Here is the question. At which biaxial strain in the (0001) plane does the in-plane stress of ZrSnO3 (R3m) reach 1.214 GPa, within 0.300 GPa? We answer it with PET-MAD-S 1.6+D3(BJ) calculations in UPET. Nothing between the listed points is computed. The available settings are -1, -0.5, +0.5 and +1 %.

The search begins at +1 %, which gives 2.602 GPa. Right now we are too high. From physics, more stretching needs more tensile stress. So the next run should use -0.5 %. That run gives -1.329 GPa. The last two runs define a straight line. That line reaches the target around +0.47 %. So we go to +0.5 %, which gives 1.308 GPa. That is close enough to the target. The search took three runs.